A search among crystals of space group I-42d for a given band gap

This page tracks a search through 11 crystals of space group I-42d for a band gap of 2.3 eV within 0.1 eV, with each candidate calculated separately in the unnamed code at the r2SCAN+D3(BJ) level. From previous calculations we already know the volume per atom of each candidate. These values are listed here.

| candidate | volume per atom (Å³) |
|---|---|
| ZnGeP2 | 19.598 |
| GaAlP2 | 20.156 |
| AlCuS2 | 18.078 |
| CuPN2 | 9.447 |
| CuInS2 | 20.878 |
| SiO2 | 14.472 |
| AgInTe2 | 33.471 |
| Hf2GeN4 | 12.614 |
| CuBS2 | 13.852 |
| AlAgTe2 | 30.172 |
| Sc2GeTe | 31.529 |

Since earlier results for crystals of space group I-42d show that those with a larger volume per atom mostly have a smaller band gap, we let the volume per atom guide which candidate comes next. The search begins with GaAlP2, at 1.9 eV. Below target. The next choice is ZnGeP2, with a smaller volume per atom of 19.598 Å³. Its result is 1.4 eV. Contrary to the rule of thumb, ZnGeP2 takes us further from the target, which shows that the volume per atom alone does not decide the outcome. We carry on from here. Because the result is too low, we choose SiO2 next, whose volume per atom of 14.472 Å³ is smaller. Its value is 6.7 eV. Fitting a straight line through the two most recent results gives a volume per atom of about 18.728 Å³, and the nearest remaining candidate, AlCuS2 at 18.078 Å³, yields 2.3 eV. This is within the tolerance, so AlCuS2 is the answer, with a value of 2.3 eV.